For SiGeO4 (P6_3), the question was at which pressure its band gap would equal 5.31 eV, within 0.01 eV. It was answered with r2SCAN calculations run in VASP. The calculations could be set up only at the following settings: 0, 3, 6, 9 and 12 GPa.

A first run was made at 0 GPa, giving 5.11 eV.

The value from the first run, made at the edge of the available settings, was too low. This left settings on one side only. 3 GPa came next and gave 5.21 eV.

From the last two runs, a linear estimate placed the target near 6.0 GPa. The closest setting that could be used was 6 GPa, where the value was 5.27 eV.

A linear estimate from the last two runs put the target at about 8.0 GPa, so the next run was at 9 GPa, the closest setting available. It gave 5.32 eV.

Since this lay within the tolerance, the search was complete.